The aim is to establish the strain along [111] under uniaxial stress for which the density of Ba2BiSbO6 (Fm-3m) lies within 0.005 g/cm³ of 7.114 g/cm³. To this end, runs at several settings were made with PBE in VASP 6.6.1. Only the settings -2, -1, 0, +1 and +2 % are accessible to calculation.

A first calculation at 0 % yields 7.139 g/cm³.

At this stage the result is too high. It is known that stretching a crystal usually lowers its density, and the search therefore moves to +2 %, where the value is 7.091 g/cm³.

On a linear estimate from the preceding two runs, the target should be met near +1.0 %. The next run is at +1 %, the nearest setting available, and gives 7.115 g/cm³.

The deviation from the target is within the tolerance, and the search ends here.